We search 10 crystals that contain tellurium for a formation energy of -0.1880 eV/atom, within 0.0400 eV/atom, with one LDA calculation in VASP per candidate. Previously calculated mean nearest-neighbour distances of the candidates are given in the table below.

| candidate | structure | mean nearest-neighbour distance (Å) |
|---|---|---|
| Zr2TeN | Pmm2 | 2.492 |
| Zn4TeSe3 | Cm | 2.440 |
| Hg3TeSeS | Imm2 | 2.620 |
| GaIn3Te4 | I-42m | 2.857 |
| Na2Te | antifluorite | 3.079 |
| Zn3CdTe2Se2 | P3m1 | 2.510 |
| Zr6TiTe2 | P-62m | 2.817 |
| Hf2TeSO2 | P2_1 | 2.261 |
| SnBi2Te4 | I-4m2 | 3.075 |
| GeSnTeS | P4/mmm | 2.879 |

Since earlier results for crystals that contain tellurium show that a larger mean nearest-neighbour distance mostly goes with a higher formation energy, the choice follows this trend.

The first candidate, SnBi2Te4, gives -0.1204 eV/atom. Since the result is too high, we turn to a smaller mean nearest-neighbour distance and take GaIn3Te4 (2.857 Å). It gives -0.2439 eV/atom. A straight line through the last two results puts the target at a mean nearest-neighbour distance of about 2.956 Å. Of those left, GeSnTeS (2.879 Å) comes nearest and gives -0.1490 eV/atom. It is thus the crystal sought, identified after three runs.